With PBEsol in VASP, the density of 10 crystals of space group P4mm that contain germanium is calculated in turn to find one within 0.20 g/cm³ of 8.22 g/cm³. The mean atomic mass of each candidate is already known:

\begin{tabular}{lr}
\hline
candidate & mean atomic mass (u) \\
\hline
CdCoNiGe & 75.67 \\
VWSi3Ge & 65.28 \\
CoPt3Si2Ge2 & 105.70 \\
TiWSi2Ge2 & 72.19 \\
WSiGe & 94.85 \\
CoNi3Si2Ge2 & 54.56 \\
Hf2V2SiGe & 93.26 \\
CoIr3Si2Ge2 & 104.63 \\
ScNbGe2Te2 & 89.72 \\
CoPd3Si2Ge2 & 72.45 \\
\hline
\end{tabular}

Earlier results for crystals of space group P4mm that contain germanium show that those with a higher mean atomic mass mostly have a higher density. This guides the choice.

The first candidate is WSiGe, with a density of 11.13 g/cm³.

The value is too high, so VWSi3Ge is tried next for its lower mean atomic mass of 65.28 u. It gives 8.11 g/cm³.

The search therefore ends here with the crystal sought.